At which pressure does the volume per atom of Se (C2/m) reach 22.4 Å³, within 0.1 Å³? You answer this with PBE calculations in Quantum ESPRESSO. Only the settings 0, 0.5, 1 and 2 GPa are available for runs.

At 0 GPa, the first calculation yields 23.1 Å³.

The current value is too high. From physics we know that pressure lowers the volume per atom, so 1 GPa is the sensible next choice. It yields 22.7 Å³.

Drawing a straight line through the last two results puts the target near 1.75 GPa. The run at 2 GPa, the nearest setting, gives 22.4 Å³.

This lies within the tolerance, so the search stops.